# Transverse strain of WSeS (P-3m1) as a function of strain along [1-100] under uniaxial stress

The question here is at which strain along [1-100] under uniaxial stress the transverse strain of WSeS (P-3m1) reaches -0.191 %, within 0.040 %. We answer it with calculations using PBE+D3(BJ) in GPAW 26.7.0. Keep in mind that runs exist for -2.4, -1.2, +1.2 and +2.4 % only.

A first calculation at +2.4 % yields -0.389 %.

Given that the value is too low and that a crystal that is stretched in one direction usually shrinks across it, the appropriate next setting is -1.2 %. It yields 0.203 %.

Drawing a straight line through the last two results, we expect the target at about +1.2 %. The run at +1.2 %, the nearest setting we can use, gives -0.197 %.

This meets the target within the tolerance. In total the search took three runs.